We searched 8 crystals of space group C2 that contain oxygen for a crystal whose band gap equals 2.4 eV to within 0.1 eV, calculating one candidate at a time with WC in SIESTA 5.4.2.

For each candidate, the volume per atom was already available from earlier calculations and is listed here.

| candidate | volume per atom (Å³) |
|---|---|
| Zr2HfTiS6O2 | 21.3 |
| Li2TaNbO6 | 11.9 |
| Cu4SiCO6 | 13.8 |
| TiGe2O6 | 14.5 |
| Ge3Se2O4 | 19.3 |
| Si2SnO6 | 13.3 |
| Zr2HfTiS4O4 | 17.6 |
| Ti3Se2O4 | 24.4 |

Earlier results for crystals of space group C2 that contain oxygen had shown a tendency for those with a larger volume per atom to have a smaller band gap, and the search made use of this.

The first candidate was Zr2HfTiS6O2, for which the band gap came out as 0.6 eV.

The next candidate, TiGe2O6, was chosen for its smaller volume per atom of 14.5 Å³, because the previous value was too low. It gave 3.8 eV.

The straight line through the previous two results reached the target at a volume per atom of about 17.5 Å³. Among those left, Zr2HfTiS4O4 was nearest, at 17.6 Å³, and its result was 0.6 eV.

The search ended without a match. From the results obtained and the rule that guided the search, the volume per atom of the wanted crystal was expected to lie between 14.5 Å³ and 17.6 Å³, but none of the untried candidates fell in that range. The closest result was that of TiGe2O6, at 3.8 eV.